Using PET-OMAD-S in UPET, I calculated the linear thermal expansion coefficient at 300 K for one candidate at a time, to find which of 12 crystals of the CsCl type reaches 19.9 ×10⁻⁶/K within 0.7 ×10⁻⁶/K. The table below lists the bulk modulus of each candidate, as known from earlier calculations.

| candidate | bulk modulus (GPa) |
|---|---|
| VW | 234.9 |
| YIr | 134.1 |
| InPd | 126.5 |
| HfRu | 196.4 |
| TiRe | 221.0 |
| CaCd | 36.2 |
| ScRh | 139.3 |
| CaHg | 39.0 |
| NbW | 216.4 |
| SrMg | 19.9 |
| BeRh | 208.2 |
| TaW | 232.3 |

To choose the next candidate, I relied on earlier results for crystals of the CsCl type: those with a higher bulk modulus mostly show a smaller linear thermal expansion coefficient at 300 K.

1. The first candidate was NbW, for which the linear thermal expansion coefficient at 300 K came out as 6.4 ×10⁻⁶/K.
2. This value is too low. A lower bulk modulus was called for, so I chose CaCd, at 36.2 GPa, which gave 20.1 ×10⁻⁶/K.

The search can stop here, as this crystal matches the target value, 19.9 ×10⁻⁶/K.